## Finding the biaxial strain in the (0001) plane that gives InBSbP (R3m) its target density

The question for InBSbP (R3m) is at which biaxial strain in the (0001) plane its density reaches 5.26 g/cm³, within 0.02 g/cm³. We answer it with PBEsol calculations in GPAW. The settings available for runs are -1.5, 0, +1.5 and +3 %, and only those.

We start at 0 % and get 5.40 g/cm³. So far the result is too high. We know that stretching a crystal usually lowers its density, so that points to +3 % as the next setting. It gives 5.15 g/cm³. A straight line through the last two runs reaches the target at about +1.7 %. The nearest available setting is +1.5 %, which gives 5.27 g/cm³. Done. At +1.5 % the result is 5.27 g/cm³, close enough to 5.26 g/cm³, and it took three runs.